Target longitudinal speed of sound among crystals that contain nitrogen

Target: a longitudinal speed of sound of 5.67 km/s ± 0.20 km/s, sought among 9 crystals that contain nitrogen. Each candidate is a separate PET-MAD-S 1.6+D3(BJ) calculation in UPET 0.3.1. For each candidate, the volume per atom is already known from earlier calculations and is given here.

| candidate | structure | volume per atom (Å³) |
|---|---|---|
| Sc5Al3N8 | Cmm2 | 10.07 |
| InN | wurtzite | 15.40 |
| MgGeN2 | P3m1 | 11.80 |
| ScN | P6_3/mmc | 13.16 |
| Ga3In3Sb2N4 | Cm | 17.63 |
| Si4GePbN8 | F-43m | 9.43 |
| SrCa2AsN | P4/mmm | 22.59 |
| GaBN2 | P-4m2 | 8.29 |
| Al2InP2N | P3m1 | 18.37 |

Among crystals that contain nitrogen, a larger volume per atom has mostly gone with a lower longitudinal speed of sound in earlier results. The search used this as a guide.

First candidate: Ga3In3Sb2N4, 4.37 km/s. As the result falls short of the target, the next candidate has a smaller volume per atom. InN (15.40 Å³) yields 5.56 km/s. This crystal is therefore the one sought, and the search ends here.